At which biaxial strain in the (001) plane does the mean nearest-neighbour distance of ZrTiO4 (I-4m2) reach 2.0157 Å, within 0.0009 Å? Calculations with PBE in Quantum ESPRESSO 7.5 answer this. The available settings are limited to 0, +1.5, +3 and +4.5 %.

The first run, at 0 %, gives 1.9981 Å. It is known that stretching a crystal usually moves its atoms apart. The value so far being too low, +1.5 % was chosen next and gave 2.0025 Å.

The last step went the right way but not far enough, so the next run is at +3 %. It gives 2.0084 Å. A straight line through the last two runs reaches the target at about +4.9 %. The nearest available setting, +4.5 %, gives 2.0155 Å. The target of 2.0157 Å is met within the tolerance, and the search is complete.